For Ge2Sn2Te3Se (Cm), the strain along [001] under uniaxial stress that gives a density of 5.624 g/cm³ within 0.005 g/cm³ is determined with revPBE, using SIESTA 5.4.2. Only the settings -3, -2, -1 and 0 % are available for runs.

A first run is made at 0 % and gives 5.591 g/cm³.

The value obtained so far is too low. Since stretching a crystal usually lowers its density, -1 % was run next, and 5.621 g/cm³ was obtained. This lies within the tolerance of the target, and the search is stopped here.